## Selection among crystals that contain tin by Debye temperature

We search 12 crystals that contain tin for a Debye temperature of 283.2 K, allowing a tolerance of 8.0 K. Each candidate is treated individually with UPET 0.3.1 at the PET-MAD-S 1.6 level.

For each candidate, the mean nearest-neighbour distance has been determined in earlier calculations. These values are collected below.

```
candidate    structure  mean nearest-neighbour distance (Å)
RuSn2           I4/mcm                                 2.79
ZnSn3Te4         Pm-3m                                 3.12
SiSn          wurtzite                                 2.61
KSn3P3            Pnma                                 2.66
MgZnSnSe4          I-4                                 2.49
Si3Ge3Sn2           Cm                                 2.45
SiGe3Sn2            Cm                                 2.50
HgSnN2             R3m                                 2.10
ZnBeGeSnP4        Aem2                                 2.30
SnPb3            P-4m2                                 2.94
Si7Ge2Sn3C2         Cm                                 2.18
NaSnP           P6_3mc                                 2.71
```

Within crystals that contain tin, a larger mean nearest-neighbour distance has mostly been found together with a lower Debye temperature in previous results, and this observation informs which candidate is examined next.

The initial candidate, NaSnP, returns a Debye temperature of 296.0 K.

This result is too high, so a crystal with a larger mean nearest-neighbour distance is chosen next: RuSn2, with a mean nearest-neighbour distance of 2.79 Å. It gives 288.1 K.

After two runs, RuSn2 is found to meet the target, with 288.1 K.